# Mo2SeS3 (single layer): biaxial strain in its plane required for a given effective electron mass

Task: find the biaxial strain in its plane at which the effective electron mass of Mo2SeS3 (single layer) reaches 0.530 mₑ, within 0.007 mₑ. Calculations use vdW-DF-cx in VASP 6.6.1. The available settings are limited to 0, +0.5, +1 and +2 %, and no runs are possible in between.

The first run, at 0 %, gives 0.544 mₑ. Setting +0.5 % was chosen next. The first run, at the end of the available range, had given a value above the target, which leaves only settings on one side. The run with +0.5 % gives 0.509 mₑ. The search stops here without a result inside the tolerance. The target, 0.530 mₑ, falls between the values from the neighbouring settings 0 % and +0.5 %. Setting 0 % gives the closest value, 0.544 mₑ. By linear interpolation, the target would be reached at about +0.20 %.